### Finding the share of In replaced by Ga that gives Y2Sc2In3N7 (Imm2) the wanted lattice parameter a

For Y2Sc2In3N7 (Imm2), we look for the share of In replaced by Ga at which the lattice parameter a comes to 3.1915 Å, allowing 0.0070 Å either way. We use PET-OMat-S in UPET for each calculation. Only the settings 0, 33.3, 66.7 and 100 % can be used for the runs, so we have to pick from this list.

At 33.3 %, the first calculation gives 3.2976 Å. The result is too high, but a single run does not show which way to move. A second run at 66.7 % gives 3.2320 Å.

With a straight line through the two latest results, we expect the target near 87 %. The nearest setting we have is 100 %, and there we get 3.1890 Å. This falls within the tolerance, so the search is finished.

The table below lists every run described above, in the order in which it was made.

```
share replaced (%)   a (Å)
33.3                3.2976
66.7                3.2320
100                 3.1890
```